**Picking one of the crystals that contain carbon by its width of the top valence band**

Our task is to find a crystal. It should have a width of the top valence band of 1.1 eV, within 0.2 eV. The candidates are 10 crystals that contain carbon, and we calculate them one by one with PBEsol in the unnamed plane-wave code. Here is a table of the shortest interatomic distance for all candidates. The values come from earlier calculations.

| candidate | structure | shortest distance (Å) |
|---|---|---|
| LiC | Immm | 1.26 |
| SiC | Pnma | 1.83 |
| CaC2 | C2/c | 1.26 |
| SiC | wurtzite | 1.88 |
| Al3BC | P6_3/mmc | 2.00 |
| SiC | zinc blende | 1.89 |
| SiC | P6_3mc | 1.88 |
| B4C | Cm | 1.43 |
| SiC | Pm-3n | 1.89 |
| Be2C | Fm-3m | 1.87 |

The shortest interatomic distance is a good guide here. For crystals that contain carbon, earlier results show that a larger shortest interatomic distance mostly means a larger width of the top valence band. We choose candidates with this in mind.

We start with SiC (wurtzite). The calculation gives 3.9 eV.

The target is lower than this. We move to a crystal with a smaller shortest interatomic distance. That is LiC, at 1.26 Å. The result is 0.9 eV.

Here we have found the crystal we were looking for. No more candidates need checking.